### The pressure needed for a chosen maximum zone-centre phonon frequency without LO shift in ZnAu (CsCl type)

For ZnAu (CsCl type), which pressure brings the maximum zone-centre phonon frequency without LO shift to 129 cm⁻¹, within 2 cm⁻¹? We calculate it with PET-OMat-S, using UPET 0.3.1. Any run has to use one of 0, 4, 8 and 12 GPa. Settings in between are not available.

Run one, at 8 GPa: 157 cm⁻¹.

That is too high. One run does not tell us which way to go, so we try 0 GPa next and get 129 cm⁻¹. That is within the tolerance, so the search stops here.